A target Young's modulus among crystals of space group I4mm

Among 13 crystals of space group I4mm, the aim is one with a Young's modulus of 65 GPa, give or take 10 GPa. The Young's modulus is calculated with PET-OMAD-S in UPET for one candidate after another.

Previous calculations supply the mean nearest-neighbour distance for all of the candidates, collected here.

| candidate | mean nearest-neighbour distance (Å) |
|---|---|
| K4Mg4SbP3 | 2.9091 |
| YSc2In3N6 | 2.2592 |
| SrPdGe3 | 2.6456 |
| Ti2VCN2 | 2.0515 |
| YZnAu | 2.8945 |
| KNa3Mg4Sb4 | 3.0171 |
| YSc3InN5 | 2.2286 |
| Hf2NbCN2 | 2.2153 |
| ZrW3Si7Ge | 2.6296 |
| Ti6TaNb5Al12 | 2.8032 |
| TaW4Si9Ge | 2.6058 |
| AlCuRu | 2.5323 |
| CaIrSi3 | 2.4925 |

Previous results offer a hint for crystals of space group I4mm: where the mean nearest-neighbour distance is larger, the Young's modulus is mostly lower. First up is Ti2VCN2, with a result of 414 GPa. Since the value is above the target, Ti6TaNb5Al12 follows, its mean nearest-neighbour distance of 2.8032 Å being larger. It returns 147 GPa. Too high, then. Next is KNa3Mg4Sb4, whose mean nearest-neighbour distance of 3.0171 Å is larger, and it yields 35 GPa. Going by a straight line through the last two results, the target should sit at a mean nearest-neighbour distance of about 2.9598 Å. Next comes K4Mg4SbP3 (2.9091 Å), giving 44 GPa. Below the target, then. Next in line is YZnAu, chosen for its smaller mean nearest-neighbour distance of 2.8945 Å, and it gives 59 GPa. This crystal fits, and the search ends here.